Which biaxial strain in the (100) plane brings the minimum direct gap of HgCl2 (Pnma) to 5.422 eV, within 0.020 eV? The answer is sought with G0W0@PBE in VASP. The geometries come from an earlier relaxation with HSE06+D3. Calculations are available only at the following settings: 0, +1.5, +3 and +4.5 %.

Starting at 0 %, the run gives 5.115 eV. Starting at an extreme setting gave a value below the target. The remaining candidates therefore all lie on one side, and +1.5 % is tried next. The result is 5.223 eV.

A straight line through the last two runs reaches the target at about +4.3 %. The nearest available setting is +4.5 %, which gives 5.431 eV. That falls within the tolerance, which ends the search. It took three runs in total.